Task: find the biaxial strain in its plane at which the electron affinity of AlCl3 (single layer) reaches 2.08 eV, within 0.01 eV. Calculations use r2SCAN in GPAW. Only 0, +1, +2 and +3 % are available as settings for the runs.

The initial calculation is made at +3 % and returns 2.19 eV.

Setting +2 % was chosen next. The first run, at the end of the available range, had given a value above the target, which leaves only settings on one side. The run with +2 % gives 2.14 eV.

A straight line through the last two runs reaches the target at about +0.8 %. The nearest available setting, +1 %, gives 2.08 eV.

This agrees with the target within tolerance, which ends the search.

The table below lists all runs described above, in the order in which they were made.

```
strain (%)	electron affinity (eV)
3	2.19
2	2.14
1	2.08
```